Target maximum zone-centre phonon frequency without LO shift of TaNbP2 (Pc): scan over biaxial strain in the (001) plane

At which biaxial strain in the (001) plane does the maximum zone-centre phonon frequency without LO shift of TaNbP2 (Pc) come to 400.39 cm⁻¹, within 2.00 cm⁻¹? Runs with PET-OMat-S+D3(BJ) in UPET 0.3.1 were made to find out. Only the settings -2, -1, 0, +1 and +2 % were available for the runs.

The first run, at 0 %, gave 418.42 cm⁻¹. The result exceeded the target, but a single run gave no direction. A second run at +2 % gave 399.64 cm⁻¹.

With this the target was reached within the tolerance. The search took two runs in total. By interpolation, 400.39 cm⁻¹ itself corresponded to about +1.92 %.